Memo: which of the films with (010) faces meets the wanted electron affinity

The question is which of 11 films with (010) faces has an electron affinity of 3.67 eV, within 0.09 eV. I calculate the electron affinity with PBEsol in Quantum ESPRESSO 7.5, one candidate at a time. The candidates and their band gaps, taken from earlier calculations, are listed below.

| candidate | crystal structure | film | band gap (eV) |
|---|---|---|---|
| Sc3AlN4(010) | P2_1/m | 4.6 Å | 1.2 |
| LiYO2(010) | P2_1/c | 6.1 Å | 2.9 |
| Ga2In2SbAs3(010) | Cm | 4.2 Å | 1.4 |
| ScAlGaN3(010) | Imm2 | 6.5 Å | 1.9 |
| AlGa2AsP2(010) | Cm | 3.9 Å | 1.8 |
| Al2BAs3(010) | Imm2 | 11.4 Å | 0.5 |
| Si3Ge(010) | Imm2 | 19.2 Å, H-capped | 0.4 |
| SiSn(010) | Amm2 | 12.7 Å, H-capped | 0.8 |
| La3YO6(010) | Cm | 7.7 Å | 2.9 |
| Sc2GaN3(010) | Immm | 8.9 Å | 0.9 |
| Sn2TeS(010) | Cm | 8.5 Å | 0.7 |

Earlier results for films with (010) faces show that those with a larger band gap mostly have a smaller electron affinity. This relation guides the choice among the candidates.

The first calculation, for Al2BAs3(010), gives an electron affinity of 4.10 eV.

The value lies above the target, which points to a larger band gap. The next candidate is Sc2GaN3(010), with 0.9 eV, and it yields 3.22 eV.

A straight line through the last two points gives a target band gap of roughly 0.7 eV. Among those left, Sn2TeS(010) is closest at 0.7 eV, and its result is 3.89 eV.

A straight line through the last two results puts the target at a band gap of about 0.8 eV. Of the remaining candidates, SiSn(010) comes nearest (0.8 eV), and it gives 3.64 eV.

That is within tolerance of the target, so this is the crystal the search was for.